**A wanted band gap for Al2Ga3AsP4 (Cm): finding the right strain along [001] under uniaxial stress**

Here it is shown how the strain along [001] under uniaxial stress can be found at which the band gap of Al2Ga3AsP4 (Cm) equals 2.096 eV to within 0.007 eV. Each run is a calculation with HSE06@PBE in GPAW. For the relaxation of the crystal structures, which was done before these calculations, PBEsol had been used. Runs are restricted to a fixed set of settings, namely 0, +1, +2 and +3 %.

The search is started at +3 %, where 1.992 eV is obtained.

A value that is too low was found at the first setting, which lies at the edge of the available range. All remaining candidates are on one side of it. +1 % is therefore chosen, and the result is 2.096 eV. The result is close enough to the target, 2.096 eV, and no further runs are needed. In total, two runs were made.